This search looks for the pressure that gives Al2O3 (R-3c) an isotopically pure lattice thermal conductivity at 300 K of 40.3 W/(m K), within 0.4 W/(m K). Each run is a calculation with PBEsol in GPAW. The calculations could be run only at 0, 2, 4 and 6 GPa.

At 0 GPa, the first calculation yields 35.0 W/(m K). The first result, from an end of the range, was too low. All remaining settings lie on one side of it. The next choice is 2 GPa. That run returns 37.5 W/(m K). Drawing a straight line through the last two results points to about 4.2 GPa. The closest setting we can use is 4 GPa. It gives 40.1 W/(m K). That is within the tolerance, so the search ends here.